Setting the strain normal to the plane of ZrNb3CN3 (Pm) through the biaxial strain in the (001) plane

At which biaxial strain in the (001) plane does the strain normal to the plane of ZrNb3CN3 (Pm) reach 0.7 %, within 0.1 %? PBEsol calculations in VASP answer this. Calculations are available only at the following settings: -2.4, -1.2, +1.2 and +2.4 %.

The search begins at −2.4 %, with a result of 1.3 %. The value so far is too high. Since a crystal that is stretched in a plane usually gets thinner across it, the next run uses −1.2 %, which gives 0.7 %. This is within the tolerance, which ends the search after two runs.